Using GPAW 26.7.0 with LDA, I searched for the pressure at which the band gap of NaZnCO3F (P-6m2) comes to 2.359 eV, within 0.010 eV. The runs are limited to the following settings: 0, 2, 4 and 6 GPa.

The first calculation, at 0 GPa, gives 2.158 eV. The value from the first run is too low, and that run used the end setting of the range. So the only settings worth trying are on the opposite side. With 4 GPa the result is 2.361 eV.

Close enough to the target of 2.359 eV. Done after two runs. Interpolated, the setting for exactly 2.359 eV is about 3.96 GPa.